## Selecting from crystals that contain aluminium by effective hole mass

Calculations with PBE in the unnamed plane-wave code are run on 12 crystals that contain aluminium in turn. The aim is an effective hole mass of 1.573 mₑ. The tolerance is 0.060 mₑ.

The following table lists the band gap of each candidate. These values come from earlier calculations.

| candidate | structure | band gap (eV) |
|---|---|---|
| Al2AsP | P-4m2 | 1.5 |
| AlGaIn3P5 | Pm | 0.7 |
| ScAlGa2In2N6 | Cm | 1.2 |
| Al5In3As2P6 | C2 | 1.6 |
| Y2Al2GaInN6 | P1 | 2.3 |
| AlGaSeO6 | P-42_1m | 0.6 |
| AlGa3In4O12 | R3 | 1.7 |
| Li2ScAlO4 | P-3m1 | 3.5 |
| YAlGaN3 | P3m1 | 1.1 |
| AlGa4P5 | I-4m2 | 1.6 |
| Al3Ga3Sb2As4 | Cm | 0.5 |
| Al2In3P5 | R3m | 1.2 |

The choice of candidates is guided by earlier results for crystals that contain aluminium. In these, the effective hole mass is mostly larger when the band gap is larger.

The first calculation is for AlGaIn3P5. The effective hole mass is 0.188 mₑ. This result is too low. The next candidate therefore has a larger band gap. It is Y2Al2GaInN6, with a band gap of 2.3 eV. Its result is 1.563 mₑ. The sought crystal has been found. No further candidates are checked.